Among 12 films with (110) faces, the one with an ionisation energy of 5.4 eV, within 0.1 eV, was sought. The ionisation energy was calculated for one candidate at a time at the r2SCAN level with VASP 6.6.1. Prior to these calculations, all structures were relaxed at the PBEsol level.

The band gap of each candidate, as known from earlier calculations, is listed in the following table.

| candidate | crystal structure | film | band gap (eV) |
|---|---|---|---|
| NaPN2(110) | I-42d | 7.0 Å | 3.328 |
| LiZn2AgP2(110) | – | 8 Å, Ag at the surface | 0.769 |
| Zn2SO(110) | P4/mmm | 9.5 Å | 1.072 |
| MgO(110) | rock salt | 7.4 Å | 2.474 |
| ScInN2(110) | P4/mmm | 4.6 Å | 0.304 |
| NaF(110) | rock salt | 16.4 Å | 5.823 |
| GaCuTe2(110) | I-42d | 6.4 Å | 0.396 |
| LuNiSb(110) | half-Heusler | 4.4 Å | 0.246 |
| SrO(110) | rock salt | 9.1 Å | 2.057 |
| KCl(110) | – | 9 Å, K at the surface | 5.222 |
| ScAlN2(110) | P4/mmm | 10.7 Å | 1.730 |
| Lu2Si2O7(110) | C2/m | 10.6 Å | 4.707 |

Candidates were selected with the help of earlier results for films with (110) faces, which show that a larger band gap mostly coincides with a higher ionisation energy.

A value of 6.6 eV was obtained for the first candidate, NaF(110). A crystal with a smaller band gap was required, since the result was too high. For Lu2Si2O7(110), with 4.707 eV, the calculation yielded 6.9 eV. Contrary to expectation, the value obtained for Lu2Si2O7(110) lies further from the target, showing that the band gap alone does not govern the outcome. The search was continued. A crystal with a smaller band gap was required, since the result was too high. For MgO(110), with 2.474 eV, the calculation yielded 4.8 eV. According to a linear estimate, the target corresponded to a band gap of about 3.112 eV. The next candidate was NaPN2(110) (3.328 eV), which gave 5.4 eV. Since this result lies within the tolerance, the search was concluded with this crystal.